Suppose we need Ca2SiO4 (I4/mmm) with a minimum direct gap of 5.041 eV, within 0.005 eV. Which biaxial strain in the (100) plane achieves this? Calculations with PBEsol in FLEUR MaX-R8.1 will tell. Before these calculations, all structures were relaxed with a different method, r2SCAN. Calculations are available only at the following settings: -1, 0, +1 and +2 %.

Starting at -1 %, the calculation yields 5.052 eV. Here the first result is too high, and it came from an extreme setting. That leaves settings on one side only. Taking 0 % next, we obtain 5.038 eV. We have reached the target of 5.041 eV within the tolerance, so we stop. By interpolation, the setting for exactly 5.041 eV is about -0.21 %.